Goal: find one of 9 crystals that contain iodine with a minimum direct gap of 1.543 eV, within 0.040 eV. Candidates are calculated one by one with PBEsol in GPAW. Structure relaxation was done with rev-vdW-DF2 prior to the calculations listed here. Known mean atomic mass of each candidate:

```
candidate  structure  mean atomic mass (u)
InI             Cmcm                120.86
SrPbSbI          R3m                135.87
Tl2ICl          Amm2                142.78
SrPbAsI          R3m                124.16
In2PI          P-6m2                 96.88
Ge2SbS2I3       Cmcm                 88.98
SrPbPI           R3m                113.17
SeSI4           Cmmm                103.11
PbIBr           P3m1                138.00
```

Earlier results for crystals that contain iodine show that those with a higher mean atomic mass mostly have a larger minimum direct gap. This guides the choice.

1. First we calculate In2PI. The minimum direct gap is 0.342 eV.
2. This falls short. The next candidate, SrPbSbI, has a higher mean atomic mass of 135.87 u. Its result is 1.315 eV.
3. This is too low. So a crystal with a higher mean atomic mass is next: Tl2ICl, with 142.78 u. It gives 1.514 eV.

This is the crystal the search looked for.